# Finding the biaxial strain in the (001) plane that gives Ta3N5 (Imm2) a set volume per atom

We sought the biaxial strain in the (001) plane at which the volume per atom of Ta3N5 (Imm2) reached 11.90 Å³ to within 0.05 Å³, using PBEsol calculations in SIESTA 5.4.2. Only the settings -3, -1.5, 0, +1.5 and +3 % were accessible to the calculations.

At 0 %, the first result was 11.37 Å³. The result so far was too low. It is known that stretching a crystal usually gives it more volume, so +1.5 % was chosen next and gave 11.63 Å³.

A straight line through the last two runs reached the target at about +3.1 %. The nearest available setting was +3 %, which gave 11.90 Å³. That result lay close enough to the target of 11.90 Å³, so no further runs were made.